Which of these 10 crystals of space group C2 reaches a formation energy of -1.248 eV/atom, within 0.050 eV/atom? We find out by running PBEsol in VASP on one candidate after another.

Each candidate's mean atomic mass is known in advance, and the table lists it.

| candidate | mean atomic mass (u) |
|---|---|
| BPO4 | 18 |
| ScGa2InB4N8 | 28 |
| SiGe2Sn3N8 | 46 |
| Ge2Se3S | 69 |
| In6BiSbAs2P2 | 103 |
| V2MnCuS7 | 40 |
| Sc2AlInN4 | 36 |
| Zr2Si3Ge | 57 |
| AlAgTeS | 74 |
| ZrTi5C2N2 | 38 |

Earlier results for crystals of space group C2 show that those with a higher mean atomic mass mostly have a higher formation energy. We use this to guide the choice.

First up is Zr2Si3Ge, with a formation energy of -0.651 eV/atom. Since the result is above the target, we pick Sc2AlInN4, with a lower mean atomic mass of 36 u. Result: -1.245 eV/atom. That matches -1.248 eV/atom within the tolerance, so this crystal is our answer.